The question here concerns ZnSe (wurtzite): what thickness of a film with (10-10) faces brings its mean nearest-neighbour distance to 2.444 Å, give or take 0.002 Å? Calculations with PET-OMat-S, carried out in UPET, provide the answer. A run is possible at each of 3.5, 6.9, 10.4 and 13.8 Å, and these are the only settings we can use.

The search opens with a run at 3.5 Å, and the result is 2.404 Å.

With the first setting at the end of the range giving a value that is too low, there is only one direction left in which to look. The search therefore continues with 6.9 Å, which yields 2.407 Å.

That step was in the right direction but too small, and a run further along at 10.4 Å yields 2.430 Å.

The previous step moved toward the target without reaching it. We therefore continue to 13.8 Å, where the result is 2.443 Å.

This lies within the tolerance of the target, so the search ends here.